## Pressure needed for a chosen volume per atom in PbBi5 (P-62m)

This entry tracks a search for the pressure that brings the volume per atom of PbBi5 (P-62m) to 28.465 Å³, within 0.100 Å³, using r2SCAN calculations in VASP 6.6.1. Calculations are available only at the following settings: 0, 1.5, 3, 4.5 and 6 GPa.

A first calculation at 4.5 GPa yields 29.009 Å³. The value so far is too high. Since pressure lowers the volume per atom, the next setting to try is 6 GPa, which gives 28.453 Å³. That is close enough to the target of 28.465 Å³, and the search ends.